At which pressure does the volume per atom of HfTi2NbSi4 (Pmmm) reach 14.555 Å³, within 0.050 Å³? Calculations with r2SCAN in VASP answer this. Only the values 0, 2.5, 5, 7.5 and 10 GPa can be sampled in the calculations.

The starting point is 0 GPa. It gives 15.558 Å³.

The value so far is too high. We know that pressure lowers the volume per atom. The next run therefore used 2.5 GPa. It gave 15.260 Å³.

A linear estimate from the last two runs puts the target near 8.4 GPa. The closest setting is 7.5 GPa. It gives 14.763 Å³.

The last two runs, joined by a straight line, point to about 9.6 GPa. At 10 GPa, the nearest available setting, the result is 14.547 Å³.

This result lies close enough to the target of 14.555 Å³. The search stops after four runs.